Finding the share of Cd replaced by Ga that gives NaCd3 (Fm-3m) the wanted formation energy

Here we search for the share of Cd replaced by Ga that gives NaCd3 (Fm-3m) a formation energy of -0.0515 eV/atom, within 0.0030 eV/atom. Each run is a calculation with MACE-MPA-0 in MACE. For this question, the runs are limited to 0, 33.3, 66.7 and 100 %. Other settings cannot be computed here.

The first run, at 100 %, gives -0.0290 eV/atom. Here is what we know so far: the first run used the end of the range, and its value is too high. The remaining settings all lie on one side of it. Trying 33.3 % next, we get -0.0522 eV/atom. This result is within the tolerance, and we are done after two runs.